We search 13 crystals that contain tin for one with an effective hole mass of 0.434 mₑ, within 0.060 mₑ. Each candidate is calculated separately with HSE06 in VASP.

The table lists the minimum direct gap of each candidate from earlier calculations.

```
candidate    structure  minimum direct gap (eV)
Ca2SnO4         I4/mmm                    5.056
CdCu2SnS4        I-42m                    1.234
SnO2              Pa-3                    2.758
SiGe2SnO8         Immm                    4.177
CaSn2O5           C2/c                    3.314
CdAg2SnTe4       I-42m                    0.614
SiSnPb2O8         Immm                    1.680
SnS2             I-42d                    3.142
Zn4SiSn3P8          C2                    2.081
Cd2SiSnP4          I-4                    2.021
MgSnAsP     I2_12_12_1                    1.710
Li2CdSnS4        I-42m                    3.054
ScTaSn2O6        Fm-3m                    2.767
```

Among crystals that contain tin, minimum direct gap and effective hole mass mostly rise together: a larger minimum direct gap tends to mean a larger effective hole mass. This guides our choice. First candidate: SiSnPb2O8, with 1.579 mₑ. Too high. Next is CdAg2SnTe4, whose minimum direct gap is smaller, at 0.614 eV. The result is 0.173 mₑ. Fitting a straight line to the last two results points to about 0.812 eV in minimum direct gap. Among those left, CdCu2SnS4 is nearest with 1.234 eV. Its result is 0.381 mₑ. The result meets the target of 0.434 mₑ, so this is our crystal.